Tuning the density of HfB2 (P6/mmm) by pressure

At what pressure does the density of HfB2 (P6/mmm) reach 11.220 g/cm³, within 0.020 g/cm³? To be settled by r2SCAN calculations in the unnamed plane-wave code. Possible settings for the runs: 0, 2.5, 5, 7.5 and 10 GPa only.

The first calculation, at 5 GPa, comes out at 11.424 g/cm³. As the value is too high and pressure raises the density, the search moves to 2.5 GPa. This gives 11.318 g/cm³.

Drawing a straight line through the last two points puts the target near 0.2 GPa. The closest setting on offer is 0 GPa. Result: 11.210 g/cm³. That meets the target of 11.220 g/cm³ within tolerance. No further runs needed.